Our goal: tune the share of Pb replaced by Ge until the lattice parameter c of PbO2 (rutile) comes to 3.1495 Å, to within 0.0300 Å. Each run is a PBE calculation done in GPAW 26.7.0. Keep in mind that runs are possible only at 0, 25, 50, 75 and 100 %, and at no other setting.

A first run at 100 % gives 2.9108 Å. Starting at the edge of the available settings gave a value below what we want. Nothing lies past that edge, so the search can only continue inward, with 50 %. That run gives 3.1631 Å. That falls within the tolerance, so we are done. For the record, an interpolation between runs puts exactly 3.1495 Å at roughly 52.7 %.